To find which of 10 crystals of space group R-3 reaches a minimum optical phonon frequency of 145 cm⁻¹ within 6 cm⁻¹, we ran r2SCAN calculations in the unnamed plane-wave code, one candidate at a time. For each candidate, the mean atomic mass was known beforehand:

| candidate | mean atomic mass (u) |
|---|---|
| CaTiO3 | 27 |
| La2InFeO6 | 54 |
| CoSnO3 | 45 |
| SrTiO3 | 37 |
| MgTiO3 | 24 |
| PdSnH6 | 29 |
| MgSnSe3 | 76 |
| BaTiO3 | 47 |
| MgTiSe3 | 62 |
| MgSnB2O6 | 26 |

Among crystals of space group R-3, a higher mean atomic mass had mostly gone with a lower minimum optical phonon frequency in earlier results, and we chose candidates accordingly. For CoSnO3, the first candidate, the result was 137 cm⁻¹. The value was below the target. We moved to a lower mean atomic mass and took PdSnH6 (29 u), which gave 147 cm⁻¹. It was within the tolerance, so this crystal was the one sought and the search stopped.